The aim is to find, among 12 crystals that contain silicon, a crystal whose density is 11.333 g/cm³ to within 0.300 g/cm³. Candidates were calculated one after another using PBEsol in VASP 6.6.1.

For every candidate, the mean atomic mass is known beforehand and given below.

```
candidate    structure  mean atomic mass (u)
ZrHf2SiO8        I-42m                  50.4
TiSi2O6         I4/mmm                  22.2
Pt3RuSi3Ge          R3                 105.4
VCo2NiSi2       P2_1/m                  47.3
CrSi             P2_13                  40.0
Si4Ge9Sn3         P3m1                  70.1
HfCoPtSi2         Cmme                  97.7
Ba2CoSi2O7     P-42_1m                  41.8
SiGeSnS6            P2                  45.8
Co2Pd2PtSi5       P4mm                  66.6
Ni2Si3Ge         Pn-3m                  45.7
CdCuAgSiTe4        I-4                 102.8
```

In earlier results for crystals that contain silicon, crystals with a higher mean atomic mass have mostly shown a higher density. This observation is used to choose among the candidates.

The first candidate is Ni2Si3Ge, whose density comes out as 5.573 g/cm³.

As the result falls short of the target, the search moves to a higher mean atomic mass. The next candidate, HfCoPtSi2 (97.7 u), yields 11.407 g/cm³.

The result falls within the tolerance, so this crystal is the one that was looked for, and the search ends after two runs.